## Finding the pressure that gives Al3In3P2N4 (P3m1) a chosen lattice parameter a

Using MACE-MPA-0 in MACE, we search for the pressure at which the lattice parameter a of Al3In3P2N4 (P3m1) comes to 3.438 Å, allowing a deviation of 0.006 Å. The calculations cover only the settings 0, 3, 6 and 9 GPa.

The search opens with a run at 0 GPa. It yields 3.518 Å. The value so far is too high. Since pressure usually shortens the lattice parameters, the next run moves to 3 GPa, which gives 3.478 Å.

A straight line through the last two runs reaches the target at about 6.0 GPa. The nearest available setting is 6 GPa, and it gives 3.440 Å. This lies within the tolerance, and the search ends after three runs.